A target change in volume per atom among point defects in crystals that contain arsenic

Which of 13 point defects in crystals that contain arsenic has a change in volume per atom of 1.423 %, within 0.100 %? I calculate the change in volume per atom with SevenNet-0 in SevenNet 0.13.0, one candidate at a time.

Earlier calculations give the distance to the site's neighbours of each candidate, listed in the table below.

| candidate | crystal structure | defect | mean distance to neighbours (Å) |
|---|---|---|---|
| In4SbAsP2 | R3m | 25% Sn | 2.771 |
| ZnInAsSe | R3m | Cd-doped, cell of 28 atoms | 2.713 |
| Al4Ga4As5P3 | Pm | Si-doped, cell of 32 atoms | 2.412 |
| K2AgAs | Cmcm | 25% Sn | 2.717 |
| NbSiAs | P4/nmm | In-doped, cell of 24 atoms | 2.702 |
| AlIn2Sb2As | P3m1 | Cd-doped, cell of 24 atoms | 2.780 |
| Nb4AsP3 | Pmm2 | Te-doped, cell of 32 atoms | 2.784 |
| Rb3As | P6_3/mmc | Si-doped, cell of 24 atoms | 3.874 |
| FeAsS | P2_1/c | Se-doped, cell of 36 atoms | 2.415 |
| Al4SbAsP2 | R3m | S-doped, cell of 32 atoms | 2.444 |
| Ga3In3As4P2 | Pm | S-doped, cell of 24 atoms | 2.568 |
| TaAs | I4_1md | P-doped, cell of 36 atoms | 2.548 |
| Al3AsP2 | Cm | Se-doped, cell of 24 atoms | 2.505 |

Within point defects in crystals that contain arsenic, the earlier data show that a larger distance to the site's neighbours usually means a larger change in volume per atom. This guides which crystal I look at next.

1. First I calculate K2AgAs with 25% Sn, which gives 4.070 %.
2. Since the value is too high, I choose a crystal with a smaller distance to the site's neighbours, namely Si-doped Al4Ga4As5P3 at 2.412 Å. Its result is -0.528 %.
3. Fitting a straight line through the two latest results, I estimate a distance to the site's neighbours of about 2.541 Å. No remaining crystal is closer than P-doped TaAs, with 2.548 Å, which gives -0.534 %.
4. I expected P-doped TaAs to come closer, but its result moved away from the target. The distance to the site's neighbours is clearly not all that counts, so I continue. To bring the value up, I go to a crystal with a larger distance to the site's neighbours: Cd-doped ZnInAsSe (2.713 Å). It gives 1.396 %.

With this crystal I have found the one with 1.423 %, after four runs in all.